**Which of the crystals of space group I-42d reaches the wanted minimum direct gap?**

Which of 11 crystals of space group I-42d has a minimum direct gap of 2.45 eV, within 0.10 eV? We calculate the minimum direct gap one candidate at a time with GLLB-SC in GPAW 26.7.0. The crystal structures used here are relaxed beforehand with PBEsol. The following table gives the mean atomic mass, known in advance, for each candidate.

| candidate | mean atomic mass (u) |
|---|---|
| SiTe2 | 94.4 |
| ZnCl2 | 45.4 |
| AlCuTe2 | 86.4 |
| GaAgSe2 | 83.9 |
| SiS2 | 30.7 |
| AlInAs2 | 72.9 |
| MgHfN2 | 57.7 |
| MgSiP2 | 28.6 |
| MgCdSe2 | 73.7 |
| LiGaTe2 | 83.0 |
| Ge2SiN4 | 32.8 |

For crystals of space group I-42d, earlier results link a higher mean atomic mass to a smaller minimum direct gap in most cases, and we pick candidates accordingly. We begin with ZnCl2 and obtain a minimum direct gap of 6.92 eV. The result is too high. Next comes SiTe2, whose mean atomic mass is higher at 94.4 u, and it yields 2.02 eV. Fitting a straight line to the last two results gives about 90.1 u for the mean atomic mass. The closest candidate left is AlCuTe2 (86.4 u), which yields 2.45 eV. That hits the target: AlCuTe2 gives 2.45 eV, and the search ends after three runs.